For CaF2 (Pnma) we are looking for the share of F replaced by Cl that gives a volume per atom of 15.02 Å³, with a tolerance of 0.50 Å³. The calculations use r2SCAN in the unnamed code. The list of possible settings is short: 0, 12.5, 62.5, 75 and 100 %. Nothing outside that list can be run.

Starting at 62.5 %, we get 19.62 Å³.

The value is above the target, and one point doesn't show us the direction. A second run at 0 % gives 12.27 Å³.

The linear estimate from the last two runs is about 23 %. We take 12.5 %, the nearest setting we have, which gives 15.30 Å³.

That is within the tolerance, and the search stops after three runs.